Among 12 films with (11-20) faces that contain tellurium, an ionisation energy of 4.91 eV (tolerance 0.04 eV) is sought. Each candidate is calculated in turn with PBEsol using Quantum ESPRESSO 7.5.

The table lists the band gap of every candidate, taken from earlier calculations.

| candidate | crystal structure | film | band gap (eV) |
|---|---|---|---|
| Hg5Te3Se2(11-20) | R3m | 4.5 Å | 1.191 |
| Hg3Te2Se(11-20) | P3m1 | 4.5 Å | 1.207 |
| CdSnTeSe(11-20) | R3m | 4.3 Å | 1.402 |
| Mg2TeS(11-20) | – | 9 Å, S at the surface | 2.694 |
| Zn3Te2S(11-20) | P3m1 | 6.2 Å | 1.703 |
| ZnTe(11-20) | wurtzite | 12.8 Å | 1.842 |
| Zn2TeS(11-20) | P3m1 | 8.1 Å | 1.987 |
| HgPbTeS(11-20) | R3m | 9.6 Å | 1.117 |
| Ge4SnTe4S(11-20) | R3m | 4.2 Å | 0.675 |
| Pb2TeS(11-20) | P3m1 | 8.6 Å | 0.598 |
| CdSnTe2(11-20) | R-3m | 4.4 Å | 0.773 |
| K4TeSe(11-20) | R-3m | 11.1 Å | 1.820 |

In earlier results for films with (11-20) faces that contain tellurium, the ionisation energy is mostly higher when the band gap is larger. This is used to choose the next candidate.

The first candidate is ZnTe(11-20), with a calculated ionisation energy of 5.21 eV. The value is above the target, so Zn3Te2S(11-20) comes next. Its band gap, 1.703 eV, is smaller, and its result is 5.45 eV. Zn3Te2S(11-20) does not follow the rule of thumb: its result moved away from the target. Other factors besides band gap play a part. To bring the value down, HgPbTeS(11-20) is taken next, with a smaller band gap of 1.117 eV. It gives 5.09 eV. A straight line through the last two results puts the target at a band gap of about 0.824 eV. Of the remaining candidates, CdSnTe2(11-20) comes nearest, with 0.773 eV. It gives 4.91 eV. This crystal meets the criterion, so no further candidates are checked.